At which biaxial strain in the (0001) plane does the volume per atom of HfSnSe2S2 (P-3m1) come to 23.783 Å³, within 0.030 Å³? I answered this with r2SCAN+D3(BJ) calculations in GPAW. The available settings are -1.5, -1, -0.5 and 0 %. No runs are possible between or beyond these values.

The first run, at 0 %, gave 23.945 Å³. The current value is too high. Stretching a crystal usually gives it more volume, so I chose -1 % as the next setting. It gave 23.610 Å³. A straight line through the last two runs reaches the target at about -0.48 %. The nearest setting available is -0.5 %, and it gave 23.778 Å³. Since this lies within the tolerance, no further runs were needed. The search took three runs in total.

The table below lists every run described above, in the order in which I made them.

```
strain (%)  volume per atom (Å³)
0                         23.945
-1                        23.610
-0.5                      23.778
```